Looking through crystals of space group C222 for a crystal with a given density

Using SevenNet 0.13.0 with SevenNet-l3i5, we go through 13 crystals of space group C222, one at a time, to find a density of 7.637 g/cm³ within 0.200 g/cm³. The table below gives the known mean atomic mass of each candidate.

| candidate | mean atomic mass (u) |
|---|---|
| Hf2GeO6 | 58.40 |
| Ti3VSi8 | 34.94 |
| LaScTa2O8 | 56.15 |
| ZrHfRu2O8 | 49.99 |
| InPd2Ge | 100.07 |
| ZrHfNb2O8 | 48.63 |
| AgAuSn8 | 125.45 |
| NiPdSn8 | 111.48 |
| Hf2VWO8 | 59.98 |
| Ti3TaSi8 | 45.77 |
| Si2SnO6 | 30.10 |
| Ti3NbSi8 | 38.43 |
| AuSn2Sb2 | 135.58 |

In earlier results for crystals of space group C222, mean atomic mass and density mostly rise together: a higher mean atomic mass tends to mean a higher density.

The first candidate is AuSn2Sb2, with a density of 8.464 g/cm³. Since the result is above the target, we pick a crystal with a lower mean atomic mass, namely AgAuSn8 (125.45 u). It gives 7.863 g/cm³. The last two results, joined by a straight line, call for a mean atomic mass of about 121.64 u. We take NiPdSn8, the nearest remaining match at 111.48 u, and get 7.724 g/cm³. That matches the target of 7.637 g/cm³, so this is the crystal we were looking for, found after three runs.